Which of 9 crystals that contain palladium has a mean nearest-neighbour distance of 2.3344 Å, within 0.0100 Å? The mean nearest-neighbour distance is calculated for one candidate at a time with PET-MAD-S 1.6 in UPET 0.3.1.

The candidates and their known mean atomic masses are listed here.

\begin{tabular}{lrr}
\hline
candidate & structure & mean atomic mass (u) \\
\hline
CuAgPdGe & F-43m & 87.62 \\
YPdGe & half-Heusler & 89.32 \\
Pd3Pb2As & R-3m & 134.76 \\
NiPdSi2 & Pmn2\_1 & 55.32 \\
PdSn & P6/mmm & 112.56 \\
Pd8Si7Ge & Pm & 70.04 \\
Al3Pd2 & P-3m1 & 58.76 \\
InPd2 & P6\_3/mmc & 109.22 \\
CuAgPdBi & F-43m & 121.70 \\
\hline
\end{tabular}

The choice is guided by earlier results for crystals that contain palladium, in which a higher mean atomic mass is mostly accompanied by a larger mean nearest-neighbour distance. For PdSn, the first candidate, the mean nearest-neighbour distance comes out at 2.7798 Å. The result exceeds the target. The next candidate is therefore NiPdSi2, whose mean atomic mass is lower at 55.32 u, and it yields 2.3384 Å. As the value meets the target of 2.3344 Å within the tolerance, the search ends with this crystal.